Screening crystals of space group Imm2 for a target longitudinal speed of sound

To find which of 8 crystals of space group Imm2 has a longitudinal speed of sound of 4.576 km/s within 0.100 km/s, I calculated the longitudinal speed of sound for one candidate at a time with PBEsol in Quantum ESPRESSO 7.5. For each candidate, the volume per atom is known from earlier work. The table lists them.

| candidate | volume per atom (Å³) |
|---|---|
| Al3SbAs2 | 24.834 |
| In3SbAsP | 29.184 |
| Ga3SbAsP | 23.608 |
| B3SbAsP | 14.195 |
| Al3SbAsP | 23.915 |
| Ga3Sb2P | 25.325 |
| GaB2N3 | 7.408 |
| In3AsP2 | 26.246 |

What helps in picking candidates is that, for crystals of space group Imm2, earlier results mostly pair a larger volume per atom with a lower longitudinal speed of sound.

For Al3SbAsP, the first one tried, the longitudinal speed of sound is 5.754 km/s.

To bring the value down, the next candidate needs a larger volume per atom. That is In3AsP2, with 26.246 Å³, which gives 4.516 km/s.

So this crystal is the one, found after two runs.